This section shows how to search a set of 13 crystals that contain phosphorus for a minimum direct gap of 0.85 eV, within 0.06 eV. The minimum direct gap of each candidate is calculated in turn with PBEsol+D3 in SIESTA 5.4.2. Before we begin, we collect the known values of mean atomic mass for all candidates in a table.

```
candidate,mean atomic mass (u)
Ga3SbP2 (I-4m2),65.5
Ga3AsP2 (I-4m2),57.7
CdP2 (Pna2_1),58.1
AlIn4AsP4 (Cm),68.5
AlIn4SbP4 (Cm),73.2
Ga3P2N (I-4m2),47.5
Al2Ga3P5 (R3m),41.8
GaBP2 (P3m1),35.6
Al2BP3 (P3m1),26.3
Al2InAsP2 (I-4m2),50.9
Al3AsP2 (Imm2),36.3
AlTlAsP (R3m),84.3
Ga6Sb2As3P (Pmm2),76.5
```

For crystals that contain phosphorus, earlier results suggest a simple rule: where the mean atomic mass is higher, the minimum direct gap is mostly smaller. We let this rule guide the search. To begin with, we calculate GaBP2 and find a minimum direct gap of 1.06 eV. We are above the target, so we look for a higher mean atomic mass. The choice falls on Al2Ga3P5, with 41.8 u, which gives 1.84 eV. Against our expectation, Al2Ga3P5 takes us further from the target. Evidently the mean atomic mass does not determine the result on its own. Since the value is too high, the next candidate should have a higher mean atomic mass. We take AlIn4AsP4 (68.5 u) and find 0.87 eV. With this result we have found the crystal we were looking for, and no further candidates need to be examined.